**A search of crystals of space group R3c for a given formation energy**

The question in this section is which of 8 crystals of space group R3c has a formation energy of -1.204 eV/atom, to within 0.060 eV/atom. The formation energy was calculated one candidate at a time with PBE in VASP 6.6.1. For each of the candidates, the volume per atom is known from previous calculations. These values are given below.

| candidate | volume per atom (Å³) |
|---|---|
| ZnSiS3 | 17.32 |
| CrInO3 | 11.32 |
| ZnSiSe3 | 21.00 |
| TiFeO3 | 10.50 |
| K3SbTe4 | 40.68 |
| CoSnO3 | 11.62 |
| ZnSiTe3 | 27.05 |
| LiAgCl3 | 21.73 |

For crystals of space group R3c, earlier results suggest that a larger volume per atom usually goes with a higher formation energy. This trend helped to decide which candidate to try next.

The first candidate is ZnSiTe3, and its formation energy comes out as 0.040 eV/atom. The value is above the target, so the next candidate has a smaller volume per atom. This is TiFeO3 (10.50 Å³), which gives -2.195 eV/atom. The last two results give a linear estimate of about 17.84 Å³ for the volume per atom. Among those left, ZnSiS3 comes nearest at 17.32 Å³, and its result is -0.381 eV/atom. Based on a straight line through the last two results, the volume per atom needed is about 14.23 Å³. The closest remaining candidate is CoSnO3 (11.62 Å³), giving -1.197 eV/atom. With -1.197 eV/atom, CoSnO3 is close enough to -1.204 eV/atom, and the search finished after four runs.